The question is which of 11 crystals of space group Pm has a minimum direct gap within 0.10 eV of 4.45 eV. Calculations with PBE0@PBE in GPAW 26.7.0 are made for one candidate after another. The structures were not relaxed at the level used here. They were relaxed beforehand with PBE.

For all candidates, the mean atomic mass is known in advance. It is listed in the following table.

| candidate | mean atomic mass (u) |
|---|---|
| Na2SbH2I | 49.4 |
| MgCdGe2O4 | 43.2 |
| Zn2Al2GaInO8 | 35.5 |
| Hf3Si3N8 | 52.3 |
| Li6MoSiO8 | 18.4 |
| Zn2Pb4Te5Se | 139.7 |
| SiGe5N8 | 35.9 |
| HfSiGe3SnN8 | 46.8 |
| Na2SbH2Cl | 34.2 |
| Na2SbH2Br | 41.6 |
| Si4GeSnN8 | 29.7 |

Earlier results for crystals of space group Pm point to a relation between mean atomic mass and minimum direct gap. A higher mean atomic mass mostly comes with a smaller minimum direct gap. The search is guided by this relation.

MgCdGe2O4 is calculated first. The result is 3.89 eV. A result that is too low calls for a lower mean atomic mass. The candidate Si4GeSnN8 has 29.7 u. It yields 4.88 eV. Line through the last two results: mean atomic mass ≈ 35.6 u. Nearest candidate left is Zn2Al2GaInO8 at 35.5 u. It gives 4.41 eV. The search concludes with Zn2Al2GaInO8. Its result of 4.41 eV meets the target of 4.45 eV.